We're searching for the biaxial strain in the (001) plane that gives TiSiO4 (Cmmm) a mean nearest-neighbour distance of 1.8376 Å, plus or minus 0.0007 Å, by running PBE in the unnamed code at several settings. The set of possible runs is limited to -1, -0.5, 0, +0.5 and +1 %.

We start at -1 % and get 1.8309 Å. The current value is too low. It is known that stretching a crystal usually moves its atoms apart. Following that, the next setting is -0.5 %, with a result of 1.8360 Å. That went the right way without reaching the target. Going further, to +0.5 %, gives 1.8428 Å. We've bracketed the target between -0.5 % and +0.5 %. So we go to 0 %, between the two, and get 1.8397 Å. The search ends without a match. Settings -0.5 % and 0 % are neighbours, and the target of 1.8376 Å lies between their results, but neither result is within the tolerance. The closer of the two is -0.5 %, at 1.8360 Å. Drawing a straight line between the two results, the target would be reached at about -0.28 %.

Here are all the runs described above, in the order they were made.

```json
[
  {"strain (%)": -1, "mean nearest-neighbour distance (Å)": 1.8309},
  {"strain (%)": -0.5, "mean nearest-neighbour distance (Å)": 1.8360},
  {"strain (%)": 0.5, "mean nearest-neighbour distance (Å)": 1.8428},
  {"strain (%)": 0, "mean nearest-neighbour distance (Å)": 1.8397}
]
```